Which of 11 crystals that contain zinc has an effective hole mass of 0.504 mₑ, within 0.010 mₑ? We calculate the effective hole mass for one candidate at a time, with PBE in GPAW. PBEsol provides the relaxed structures. The calculations here start from them.

Earlier calculations give the minimum direct gap of each candidate. The table lists them.

```
candidate	structure	minimum direct gap (eV)
MgZn2Se3	P3m1	1.5
Mg3Zn3Se5S	P3m1	1.8
MgZn2Te3	P-4m2	1.6
ZnSiAs2	I-42d	1.2
ZnAgPS4	I-4	2.4
Zn5HgTe4Se2	P3m1	0.4
MgZnCd2Te4	P3m1	1.1
ZnBeS2	P-4m2	3.3
ZnCdSeS	Pmm2	1.0
Zn4Te3Se	P3m1	0.7
ZnCd3HgSe5	Cm	0.3
```

The choice follows a trend from earlier results for crystals that contain zinc: a larger minimum direct gap mostly comes with a larger effective hole mass.

The first candidate is MgZnCd2Te4. Its effective hole mass comes out as 0.244 mₑ. The result lies below the target. The next candidate needs a larger minimum direct gap. We take ZnAgPS4 (2.4 eV) and get 0.739 mₑ. The linear estimate gives a minimum direct gap of about 1.8 eV. Of the crystals left, Mg3Zn3Se5S lies nearest, at 1.8 eV. We get 0.452 mₑ. Compare the remaining candidates with the range from 1.8 eV to 2.4 eV. The results so far and the search rule put the wanted minimum direct gap inside this range. No untried candidate lies inside it. The search therefore ends without a result. Of the crystals computed, Mg3Zn3Se5S gives the closest value, 0.452 mₑ.